I looked for the pressure at which AlCu3 (Fm-3m) has a density of 8.080 g/cm³, allowing 0.040 g/cm³ either way, using PET-MAD-S 1.6 in UPET. The calculations can only be carried out at 0, 5, 10, 15 and 20 GPa, so the answer is limited to these settings.

I began at 5 GPa, which gave 7.759 g/cm³. It is known that pressure raises the density. As the value was too low, the next run used 10 GPa, and the result was 7.987 g/cm³.

The value moved toward the target without reaching it. Continuing in the same direction, the run at 15 GPa gave 8.195 g/cm³. Neither 10 GPa nor 15 GPa gives a result within the tolerance, although these two settings are neighbours and their results lie on either side of 8.080 g/cm³. Of the two, 10 GPa comes closest with 7.987 g/cm³. Interpolating linearly between them would put 8.080 g/cm³ at about 12.2 GPa.